The runs below seek the biaxial strain in the (001) plane at which Ge3SnTeSe3 (Pm) has a minimum direct gap of 1.67 eV, within 0.01 eV. All of them were carried out with PBE0@PBE in GPAW. The calculations start from crystal structures that had previously been relaxed with r2SCAN+rVV10. Because runs are possible only at -1.2, 0, +1.2 and +2.4 %, any setting outside this list lies beyond what the data set can address.

The search begins at 0 %, where the result is 1.70 eV. Being too high, this first value calls for a second run to find the direction. At +2.4 % the result is 1.80 eV. A straight line through the last two runs reaches the target at about -0.7 %. The nearest available setting is -1.2 %, and the run there gives 1.67 eV. The result falls within the tolerance around the target 1.67 eV, which ended the search after three runs.